Which of the crystals that contain germanium has the wanted band gap?

Here the question is which of 10 crystals that contain germanium reaches a band gap of 4.856 eV, within 0.200 eV. The candidates are calculated with PBE in VASP 6.6.1, one at a time. The crystal structures were relaxed beforehand with r2SCAN, a different method from the one used for these values.

Each candidate's mean atomic mass is known in advance. The values are as follows.

\begin{tabular}{lr}
\hline
candidate & mean atomic mass (u) \\
\hline
Ge7C (P3m1) & 65.05 \\
SiGeO4 (Fmmm) & 27.45 \\
Ge3N4 (P6\_3/m) & 39.13 \\
CdCu2GeSe4 (I-42m) & 78.50 \\
Si3Ge2PbC2 (Amm2) & 57.59 \\
SiGe (P6\_3mc) & 50.36 \\
SiGe (P-6m2) & 50.36 \\
SiGe (P3m1) & 50.36 \\
Si2GeO6 (C222) & 24.98 \\
Ti3WGe8 (Amm2) & 75.71 \\
\hline
\end{tabular}

Among crystals that contain germanium, earlier results show a general pattern: where the mean atomic mass is higher, the band gap is mostly smaller. This helps guide the search. First we calculate Ge3N4 and obtain 2.204 eV. Below the target: a lower mean atomic mass is needed, and Si2GeO6, at 24.98 u, gives 4.761 eV. That is close enough to 4.856 eV, and the search ends with this crystal.